At what pressure does the volume per atom of Zn2CdP2 (P-42m) reach 17.54 Å³, within 0.10 Å³? Calculations with PBEsol in VASP 6.6.1 answer this. Only 0, 5, 10 and 15 GPa can be used as settings.

The search starts at 0 GPa. The result there is 19.51 Å³. The last result was too high. The choice of the next setting follows from the fact that pressure lowers the volume per atom. That setting is 5 GPa. It yields 18.39 Å³. By a straight line through the last two results, the target lies at about 8.8 GPa. 10 GPa is the nearest setting that can be used. It gives 17.55 Å³. The result meets the target within the tolerance. No further runs are needed.